## A crystal with a prescribed formation energy from among crystals that contain lithium

Which of 11 crystals that contain lithium reaches a formation energy of −1.0202 eV/atom, within 0.0900 eV/atom? To answer this, I computed the formation energy of one candidate at a time with PBEsol in the unnamed code. Earlier calculations provide the volume per atom for each of the candidates. These values are collected in the table below.

```
candidate      structure  volume per atom (Å³)
Li3PS4            Pmn2_1                  19.3
LiNbO3               R-3                  11.0
LiF            rock salt                   8.0
Li2HgPbTe4         I-42m                  32.6
Li2ZnGeTe2Se2         P1                  25.9
LiVSe2              R-3m                  17.8
Li2GeSe3              Cm                  23.2
NaLiTe2         P6_3/mmc                  27.4
Li2BiSbO6             R3                  11.9
Li2VO2F             C2/m                   8.2
Li2Cd2Pd3Pt9        Fmm2                  14.8
```

For crystals that contain lithium, previous results indicate that the formation energy is mostly higher when the volume per atom is larger. This guided my selection. The first candidate was Li2HgPbTe4, for which I obtained a formation energy of −0.3715 eV/atom. With the result too high, I selected NaLiTe2, which has a smaller volume per atom of 27.4 Å³. It yielded −0.6545 eV/atom. Drawing a straight line through the two most recent points, I expect the target at a volume per atom of roughly 20.7 Å³. I therefore calculated Li3PS4, whose volume per atom of 19.3 Å³ is the closest left, and obtained −0.9635 eV/atom. The crystal thus meets the criterion, and the search was complete after three runs.